At which pressure does the band gap of MgZn3O4 (Pm) reach 1.282 eV, within 0.006 eV? Calculations with PBE in VASP 6.6.1 answer this. Results can be obtained at 0, 2, 4, 6 and 8 GPa only.

The search begins at 6 GPa, which gives 1.339 eV. The result is too high, and one run cannot show the direction. So the next run is at 2 GPa, which gives 1.281 eV. The result is close enough to the target. No further runs are needed.